### Finding the biaxial strain in the (001) plane that gives MgZnAl4O8 (F-43m) the wanted volume per atom

At which biaxial strain in the (001) plane does the volume per atom of MgZnAl4O8 (F-43m) reach 9.79 Å³, within 0.02 Å³? To answer this, we ran MACE-MPA-0+D3(BJ) calculations in MACE. The available runs cover 0, +1.2, +2.4 and +3.6 %, and nothing in between or beyond.

Starting at 0 %, we get 9.55 Å³. So far the result is too low. We know that stretching a crystal usually gives it more volume, so the search moves to +1.2 %. That run gives 9.64 Å³.

From the last two runs, a linear estimate gives roughly +3.2 %. The next run is at +3.6 %, the nearest available, and gives 9.82 Å³. The runs at +1.2 % and +3.6 % fall on either side of the target, so we pick +2.4 % between them. The result is 9.74 Å³. This search has no setting that works. The target of 9.79 Å³ sits between the results for +2.4 % and +3.6 %, which are next to each other among the available settings, and neither is close enough. Of the two, +3.6 % comes nearest with 9.82 Å³. A linear interpolation gives about +3.1 % for the target.